Search for the biaxial strain in the (001) plane that brings the mean nearest-neighbour distance of InN (rock salt) to 2.301 Å, within 0.003 Å. The values are calculated with PBEsol in GPAW. The calculations can be done at -2.25, -1.5, -0.75 and 0 % and at no other setting.

The search begins at 0 %, with a result of 2.320 Å. Because stretching a crystal usually moves its atoms apart and the current value is too high, the next setting to try is -1.5 %. This yields 2.286 Å. The last two runs define a straight line. It hits the target near -0.84 %. The run at -0.75 %, the nearest setting, gives 2.303 Å. The result is close enough to the target 2.301 Å. No further run is needed.

All runs are collected below. They appear in the order in which they were made.

```json
[
  {"strain (%)": 0, "mean nearest-neighbour distance (Å)": 2.320},
  {"strain (%)": -1.5, "mean nearest-neighbour distance (Å)": 2.286},
  {"strain (%)": -0.75, "mean nearest-neighbour distance (Å)": 2.303}
]
```